The aim of this series of runs is to find the biaxial strain in the (001) plane at which the density of Na2Sb2TeSe3 (Pm) reaches 5.019 g/cm³, within 0.008 g/cm³. Each run is a PET-OMat-S calculation in UPET 0.3.1. The settings available for runs are -3, -2, -1 and 0 %, and each run uses exactly one of them.

The search begins at −2 %, where the result is 4.961 g/cm³.

The result up to here was too low. Given that stretching a crystal usually lowers its density, the appropriate next setting was −3 %, and it gave 5.016 g/cm³. This is within the tolerance of the target, so the search ended here after two runs.